Which of the crystals that contain lead reaches a wanted effective electron mass

Here I try to find, out of 14 crystals that contain lead, one whose effective electron mass is 1.052 mₑ within 0.030 mₑ. Each candidate is calculated separately with LDA in GPAW 26.7.0. The geometries used here had been relaxed with PBEsol in advance. The table gives the band gap of each candidate, taken from earlier calculations.

| candidate | structure | band gap (eV) |
|---|---|---|
| WMoPb2O8 | I-4 | 2.64 |
| GePbSeS | Pmc2_1 | 0.70 |
| Sr2TiPbO6 | P4mm | 0.78 |
| HfSnPb2O6 | I4mm | 2.33 |
| TlPbBr3 | cubic perovskite | 1.21 |
| AlGaPbO4 | Cc | 3.67 |
| Nb2Sn2Pb4O13 | Imm2 | 1.39 |
| BaCu4PbO4 | I-4m2 | 1.40 |
| GePbO2 | Cmc2_1 | 1.45 |
| PbF2 | Pnma | 4.10 |
| Ba2TiPbO6 | P4mm | 1.10 |
| Li2PbO3 | Cmc2_1 | 1.07 |
| PbSb2O6 | P-31m | 1.86 |
| BeCd2PbSe4 | Pmm2 | 0.59 |

For crystals that contain lead, a larger band gap has mostly gone with a larger effective electron mass in earlier results, and this guided my choice. PbSb2O6 comes first, and its effective electron mass is 0.404 mₑ. The result is too low. I move to a larger band gap and try AlGaPbO4 (3.67 eV), which gives 1.042 mₑ. This is the crystal I was looking for.